### Screening crystals that contain molybdenum by density

Goal: a density of 5.209 g/cm³, within 0.300 g/cm³, among 13 crystals that contain molybdenum. The density comes from PBEsol calculations in GPAW, one candidate at a time.

The candidates and their known mean atomic masses are:

```
candidate          mean atomic mass (u)
ZrHf2MoN4 (P3m1)                  75.02
AlWMo (I4mm)                     102.26
FeMo2B2 (P4/mbm)                  53.87
MoN (NiAs type)                   54.98
CrMoC2 (P-3m1)                    42.99
WMoN2 (P4/mmm)                    76.95
TaWMoSi6 (Cm)                     69.92
WMoSi2 (P-3m1)                    83.99
Cr3MoO12 (P4mm)                   27.75
Ru5Mo3 (R32)                      99.15
WMoN3F3 (Cm)                      47.35
HfTaMoC3 (P3m1)                   81.90
W2MoSi4Ge2 (C2/m)                 80.14
```

For crystals that contain molybdenum, earlier results suggest that a higher mean atomic mass mostly goes with a higher density, and the choice of candidates follows this.

Starting with Ru5Mo3, the density is 11.494 g/cm³. That is too high, so the next candidate should have a lower mean atomic mass: WMoN3F3, with 47.35 u. It gives 5.167 g/cm³. This is the crystal that was looked for, so the search ends here.